# A search of crystals that contain silicon for a given density

The target is a density of 9.150 g/cm³, within 0.300 g/cm³, among 11 crystals that contain silicon. Calculations with SevenNet-0 in SevenNet were done for one candidate at a time.

The table below gives the mean atomic mass of every candidate, which was known beforehand.

```
candidate          mean atomic mass (u)
Si3Ge (P2/m)                       39.2
PdSi (P4/nmm)                      67.3
Ta2Si3Ge (Amm2)                    86.5
Si7Sn (R3)                         39.4
TiSiC2 (Pmc2_1)                    25.0
Si3GeO8 (C2)                       23.7
ZrSiGeSnO8 (Pmmm)                  36.6
Si3Sn (Pmma)                       50.7
MgSiSe3 (R-3)                      57.9
MgZnSi2O6 (I222)                   24.2
IrSi (CsCl type)                  110.2
```

Among crystals that contain silicon, previous results show that the density is mostly higher where the mean atomic mass is higher, so the choice was guided by the mean atomic mass.

First, PdSi was calculated, and the result is 7.738 g/cm³. Since the result is too low, I moved to Ta2Si3Ge, whose mean atomic mass is higher at 86.5 u, and this gives 9.248 g/cm³. As this falls within the tolerance, this crystal is the one sought, and no further crystals were examined.